The task is to find which of 14 crystals of four elements has a mean nearest-neighbour distance of 1.988 Å, within 0.030 Å. We calculate the mean nearest-neighbour distance one candidate at a time with PBE in VASP 6.6.1.

The following table gives the mean atomic mass of every candidate.

```
candidate,structure,mean atomic mass (u)
Al3Ga3AsN5,Cm,36.3
Sr2TlAgO4,P4/mmm,68.9
NbWCN,R3m,75.7
Cu6SbAsS8,Pm,52.2
YSc3Al4N8,R-3m,27.7
Al5InWO12,P1,32.9
Co3Ru3WMo,P3m1,95.0
Ba2TaMnO6,P4/mmm,60.7
Li5VP2O9,I4/mcm,17.2
TiNbMo2O8,Cmm2,38.4
Al3Ga3Sb4As2,Pm,77.2
NbMoCN,P3m1,53.7
TiSnAs2S2,Imm2,63.4
Ta3Co3RuGe,R3,111.7
```

Among crystals of four elements, those with a higher mean atomic mass mostly have a larger mean nearest-neighbour distance, according to earlier results. We use this to choose the next candidate. The first calculation, for Al5InWO12, returns a mean nearest-neighbour distance of 1.895 Å. The value undershoots, so we select TiNbMo2O8, whose mean atomic mass of 38.4 u is higher. This gives 1.967 Å. The result lies within the tolerance, so this is the crystal we look for, found after two runs.